Which of 12 crystals that contain boron had a maximum zone-centre phonon frequency without LO shift of 412 cm⁻¹, to within 40 cm⁻¹, was determined by calculating one candidate at a time with LDA in VASP. The mean atomic mass was already known for every candidate, as listed below.

```
candidate          mean atomic mass (u)
AlBP2 (P-6m2)                      24.9
BN (wurtzite)                      12.4
AlB3As2P2 (R3m)                    33.9
BAs (zinc blende)                  42.9
LaB6 (Pm-3m)                       29.1
LaSc3B (Pm-3m)                     56.9
BN (P-6m2)                         12.4
KLi2BN2 (I4/mmm)                   15.3
AuBS2 (I-42d)                      68.0
GaBSbAs (P3m1)                     69.3
LaLu3B (Pm-3m)                    134.9
ScBN2 (R-3m)                       20.9
```

In earlier results for crystals that contain boron, those with a higher mean atomic mass had mostly shown a lower maximum zone-centre phonon frequency without LO shift. The candidates were selected on this basis.

The first candidate, BN (P-6m2), gave a maximum zone-centre phonon frequency without LO shift of 1382 cm⁻¹. This was too high, so a crystal with a higher mean atomic mass came next: GaBSbAs, with 69.3 u. It gave 724 cm⁻¹. A result that high called for a higher mean atomic mass. The next candidate, LaLu3B, with a mean atomic mass of 134.9 u, gave 407 cm⁻¹. The result matched the target of 412 cm⁻¹ within the tolerance, so this crystal was the one sought.